The problem is to find the strain along [010] under uniaxial stress at which the density of Zr3HfO8 (C2/m) reaches 6.18 g/cm³, within 0.01 g/cm³. Calculations with CHGNet 0.3.0 in the chgnet package are used to answer it. Only the settings -4.5, -3, -1.5 and 0 % may be used for runs. Intermediate values are not accessible.

At 0 %, the initial run gives 6.09 g/cm³. We know from physics that stretching a crystal usually lowers its density. With the present value too low, the appropriate next setting is -1.5 %, and the calculation there gives 6.12 g/cm³. A straight line through the last two runs reaches the target at about -4.5 %. The nearest available setting is -4.5 %, which gives 6.17 g/cm³. The result therefore meets the target within the tolerance. In total, three runs were needed.